**Finding the pressure that gives ZrSe2 (CdI2 type) a chosen maximum zone-centre phonon frequency without LO shift**

Calculations with PBE+D3(BJ) in GPAW 26.7.0 are used to find the pressure at which ZrSe2 (CdI2 type) has a maximum zone-centre phonon frequency without LO shift of 256 cm⁻¹. A deviation of up to 1 cm⁻¹ is accepted. The search is limited to the settings 0, 1.5, 3 and 4.5 GPa, since runs are possible there and nowhere else.

Starting at 0 GPa, the calculation gives 249 cm⁻¹. The first result, from a setting at the edge of the range, falls short of the target. What is left lies on one side of that setting. The run with 1.5 GPa follows, and its result is 256 cm⁻¹. This is within the tolerance, and the search ends after two runs.